This search looked for a crystal among 9 crystals with the rock-salt structure that contain oxygen whose maximum zone-centre phonon frequency without LO shift was 391.5 cm⁻¹ to within 8.0 cm⁻¹. Each candidate was calculated separately with r2SCAN in the unnamed plane-wave code. Values of volume per atom for each candidate, taken from earlier calculations, were as follows.

| candidate | volume per atom (Å³) |
|---|---|
| ZrO | 12.0 |
| CdO | 13.0 |
| CaO | 13.8 |
| SrO | 17.2 |
| TaO | 11.1 |
| YbO | 13.6 |
| VO | 9.0 |
| BaO | 21.3 |
| MgO | 9.3 |

Candidates were picked using a trend seen in earlier results for crystals with the rock-salt structure that contain oxygen, where those with a larger volume per atom mostly showed a lower maximum zone-centre phonon frequency without LO shift.

1. The search began with BaO, whose maximum zone-centre phonon frequency without LO shift came out as 103.9 cm⁻¹.
2. To bring the value up toward the target, MgO was taken next for its smaller volume per atom of 9.3 Å³. The result was 399.4 cm⁻¹.

This crystal was accepted as the one sought, which ended the search.